Worked exercise: screening crystals of space group I-4m2 for a given band gap

Using HSE03 in VASP, we calculated the band gap of one candidate at a time, looking among 13 crystals of space group I-4m2 for a value of 1.4 eV within 0.1 eV. We took the crystal structures as previously relaxed with PBEsol.

The table below listed the candidates with their mean atomic mass, which was known before the search began.

\begin{tabular}{lr}
\hline
candidate & mean atomic mass (u) \\
\hline
ZrHfSi2O8 & 37.82 \\
Mg2CdS3 & 42.87 \\
Al3SbAs2 & 58.76 \\
GaB2PN2 & 25.06 \\
ZrTiSe4 & 75.83 \\
Zn2HgTe2Se & 110.92 \\
Mg4CdS5 & 36.99 \\
GaIn2As3 & 87.35 \\
AlSnBrN2 & 50.72 \\
GaIn4SbAs4 & 95.05 \\
AlIn2Sb2N & 85.69 \\
Hg3Te2Se & 155.99 \\
Ga3SbAs2 & 80.13 \\
\hline
\end{tabular}

The choice was guided by earlier results for crystals of space group I-4m2: among them, a higher mean atomic mass mostly came with a smaller band gap. For the first candidate, ZrTiSe4, the calculation gave 0.0 eV. The last value fell short of the target, so AlSnBrN2, with its lower mean atomic mass of 50.72 u, was calculated next, giving 1.4 eV. This crystal met the target within the tolerance, and the search ended after two runs.